Finding the right strain along [0001] under uniaxial stress for a chosen Fermi velocity in MoC (WC type)

At which strain along [0001] under uniaxial stress does the Fermi velocity of MoC (WC type) reach 5.83 ×10⁵ m/s, give or take 0.01 ×10⁵ m/s? Calculations with r2SCAN in GPAW 26.7.0 can answer that. The choice is limited to the settings that can actually be calculated, namely -1, -0.5, 0, +0.5 and +1 %.

A first calculation at 0 % yields 5.77 ×10⁵ m/s.
That lies below the target. To see which way to go, a second run is made at -1 %, and it gives 5.88 ×10⁵ m/s.
On a straight line through the last two points, the target sits at about -0.55 %. The closest setting available is -0.5 %, with a result of 5.83 ×10⁵ m/s.
With this result inside the tolerance, the search is complete after three runs.

For reference, here are all the runs, in the order they were carried out.

```
strain (%)  mean Fermi velocity (×10⁵ m/s)
0                                     5.77
-1                                    5.88
-0.5                                  5.83
```